Which biaxial strain in the (110) plane gives NiSi2 (fluorite) the right volume per atom

Here we're looking for the biaxial strain in the (110) plane that gives NiSi2 (fluorite) a volume per atom of 13.57 Å³, within 0.01 Å³. The calculations are done with MACE-MPA-0 in MACE. Keep in mind that the choices are 0, +0.75, +1.5 and +2.25 %. We can't do a run at any other setting.

At 0 %, the result is 13.47 Å³. We know that stretching a crystal usually gives it more volume. With the current value too low, the sensible next step is +1.5 %, and that gives 13.65 Å³.

From a straight line through the last two runs, the target should be around +0.83 %. We run at +0.75 %, the nearest available setting, and get 13.56 Å³. So we're within the tolerance, and that ends the search.